Searching crystals that contain germanium for a given volume per atom

Among 10 crystals that contain germanium I want to find one with a volume per atom of 24.2 Å³, within 0.4 Å³. The volume per atom is computed with rev-vdW-DF2 in VASP 6.6.1 for one candidate after another.

The following table gives the mean atomic mass of the candidates, which is known beforehand.

| candidate | mean atomic mass (u) |
|---|---|
| Lu2Au2GeSn (P3m1) | 155.87 |
| Sc2Ge2Sb2Te3Se5 (Pm) | 89.74 |
| Ge2SnTeSe2 (P3m1) | 91.59 |
| Ge2BiSbTe5 (R3m) | 123.78 |
| ZrGe2PbTe5 (P3m1) | 120.19 |
| Ge4Se3S (Cm) | 69.94 |
| GeSnTe4 (P-3m1) | 116.96 |
| ZnCdGeO3 (P4mm) | 49.74 |
| Ge3SnI8 (P-6m2) | 112.65 |
| Sc2GeSe (R-3m) | 60.38 |

For crystals that contain germanium, I know from earlier results that the volume per atom mostly rises with the mean atomic mass. Where I need a larger volume per atom, I pick a candidate whose mean atomic mass is higher.

I start with Ge2BiSbTe5, whose volume per atom comes out at 31.3 Å³. That is too high, so I turn to a crystal with a lower mean atomic mass: Sc2Ge2Sb2Te3Se5, at 89.74 u. It gives 26.8 Å³. Drawing a straight line through the two latest points, I expect the target at a mean atomic mass of about 70.07 u. I take Ge4Se3S, at 69.94 u, the nearest one left, and obtain 22.8 Å³. This is where the search ends without a match. The rule and the results both point to a mean atomic mass between 69.94 u and 89.74 u, and no untried candidate has one there. The nearest result belongs to Ge4Se3S, at 22.8 Å³.